Which of 11 crystals of space group C2 has a band gap of 3.6 eV, within 0.1 eV? The band gap is calculated for one candidate at a time with PBEsol in GPAW. Each candidate's mean nearest-neighbour distance is already available from earlier calculations, as shown here.

```
candidate     mean nearest-neighbour distance (Å)
AlGaInSbAs2                                 2.538
Pd7PtMo4                                    2.708
InAu4Si                                     2.539
Ti3GeO8                                     1.784
In4CuAuSn4                                  2.748
LuYSi2O7                                    1.748
Al3Ga3In2As8                                2.478
Al6SbAs2P3                                  2.421
V4Pd5Pt3                                    2.654
Ge3Sn3N8                                    1.897
Zn2Sn2SbAs3                                 2.514
```

Among crystals of space group C2, a larger mean nearest-neighbour distance has mostly gone with a smaller band gap in earlier results, and the search uses this. For AlGaInSbAs2, the first candidate, the calculated band gap is 0.2 eV. The last result is below the target, so LuYSi2O7 follows, whose mean nearest-neighbour distance of 1.748 Å is smaller. It yields 4.7 eV. The last two results, joined by a straight line, point to a mean nearest-neighbour distance of roughly 1.941 Å. Among those left, Ge3Sn3N8 is closest at 1.897 Å, and its result is 0.6 eV. By a linear estimate, the target corresponds to a mean nearest-neighbour distance of about 1.788 Å. The next candidate is Ti3GeO8, nearest at 1.784 Å, which gives 3.6 eV. With this result, the crystal fits the target of 3.6 eV, and no further candidates are needed. The search took four runs.